This search looks for the biaxial strain in the (100) plane at which the density of In2SbAs (P-4m2) comes to 5.941 g/cm³, within 0.008 g/cm³, using LDA in CP2K 2026.2. Our setup supports runs at -2.25, -1.5, -0.75 and 0 % only.

The first run, at 0 %, gives 5.779 g/cm³.
The value so far is too low. Since stretching a crystal usually lowers its density, the search moves to -0.75 %, which gives 5.832 g/cm³.
A straight line through the last two runs reaches the target at about -2.29 %. The nearest available setting is -2.25 %, which gives 5.942 g/cm³.
The target of 5.941 g/cm³ is met within the tolerance, so no further run is needed.

For reference, the following table lists the runs described above in chronological order.

```
strain (%)  density (g/cm³)
0                     5.779
-0.75                 5.832
-2.25                 5.942
```